For NiSiGe (half-Heusler), the density should come to 6.31 g/cm³, within 0.01 g/cm³, and the task is to find the biaxial strain in the (001) plane that does this. Calculations are made with PBEsol in GPAW 26.7.0. For reference, the settings that can be run are -2, -1, 0, +1 and +2 %. Values in between cannot be computed directly.

The first run, at +2 %, gives 6.12 g/cm³. So far the result is too low. It is known that stretching a crystal usually lowers its density. That points to 0 % as the next setting, and it gives 6.22 g/cm³. A linear estimate from the last two points puts the target near -1.8 %. I run at -2 %, the closest setting, and get 6.30 g/cm³. This lies within the tolerance of the target, so the search ends here.